Looking for the biaxial strain in the (0001) plane that gives Ba2TaBiO6 (R-3) a strain normal to the plane of 2.32 % (within 0.20 %). Using PET-MAD-S 1.6 in UPET. We can compute at -2, -1, +1 and +2 % and at no other settings.

First run at −1 %: 1.03 %. Value too low at this point. A crystal that is stretched in a plane usually gets thinner across it, so we try −2 % next. The run gives 2.19 %. This is within the tolerance of the target. The search ends.